The volume per atom of LaAgO3 (cubic perovskite) as a function of pressure

Calculations with PBEsol, run in VASP, were set up to find the pressure at which the volume per atom of LaAgO3 (cubic perovskite) reached 12.443 Å³, give or take 0.050 Å³. Only a fixed set of settings was available for the simulations: 0, 5, 10 and 15 GPa.

At 0 GPa, the starting point, the result was 13.111 Å³. With the current value too high, the search drew on a basic fact: pressure lowers the volume per atom. Following it, the next run was made at 5 GPa and gave 12.751 Å³. Fitting a straight line to the last two runs gave an estimate of about 9.3 GPa. The closest available setting was 10 GPa, and it yielded 12.439 Å³. This matched 12.443 Å³ closely enough, and the search was complete.